## Determination of the biaxial strain in the (0001) plane at which BaSr3F8 (R-3m) attains a specified density

This entry documents a search for the biaxial strain in the (0001) plane at which BaSr3F8 (R-3m) attains a density of 4.491 g/cm³ (tolerance 0.005 g/cm³), using PET-MAD-S 1.6+D3(BJ) in UPET. Results exist for the settings -1, -0.5, 0, +0.5 and +1 % only. Intermediate settings were not computed.

The run at 0 %, the first of the series, gives 4.514 g/cm³. As stretching a crystal usually lowers its density, and the value obtained so far was too high, the search continued with +1 %. The result was 4.462 g/cm³. From the last two points, a linear estimate puts the target at roughly +0.44 %. The nearest setting is +0.5 %, where the result is 4.488 g/cm³. This value lies within the tolerance of the target, and the search stops after three runs.